Calculations with r2SCAN in VASP 6.6.1 determine the biaxial strain in the (0001) plane at which the band gap of LiTi2BiO6 (R3) comes to 3.10 eV, within 0.01 eV. The choice of setting is restricted to -2, -1, 0, +1 and +2 %.

At 0 %, the first result is 3.00 eV. The result falls short of the target, and one run cannot show the way, so a run at −1 % follows. It yields 2.95 eV. A linear estimate from the last two runs puts the target near +2.0 %. The closest setting available is +2 %, which gives 3.12 eV. With the target between the results at 0 % and +2 %, the next run at +1 % gives 3.06 eV. No setting meets the tolerance. The target 3.10 eV lies between the results for +1 % and +2 %, but neither is close enough. The nearest is +2 %, with 3.12 eV. Linear interpolation reaches the target at about +1.7 %.